The question here is which of 8 sheets that contain sulfur reaches an electron affinity of 3.379 eV, within 0.050 eV. Candidates are calculated one after the other with SCAN, using VASP. The crystal structures had been relaxed with r2SCAN+D3(BJ) before these calculations were made.

Earlier calculations give the band gap for every candidate, as shown in the following table.

\begin{tabular}{lrr}
\hline
candidate & form & band gap (eV) \\
\hline
Sb2S2O & single layer & 2.2 \\
Bi2Sb2Te5S & single layer & 0.7 \\
HfPt2S6 & 2 layers & 1.6 \\
In2SeS & single layer & 2.1 \\
W2MoS6 & single layer & 1.8 \\
Zr2PtSnS8 & single layer & 1.3 \\
WS2 & single layer & 1.9 \\
Bi2S3 & turned 180°, S over Bi & 1.1 \\
\hline
\end{tabular}

Among sheets that contain sulfur, earlier results suggest that the electron affinity mostly falls as the band gap rises. The search uses this to choose the next candidate.

The search starts with In2SeS, whose electron affinity turns out to be 4.322 eV.

To bring the result down, the search picks a crystal with a larger band gap: Sb2S2O (2.2 eV). It gives 3.381 eV.

With this result the search is complete. It took two runs in total.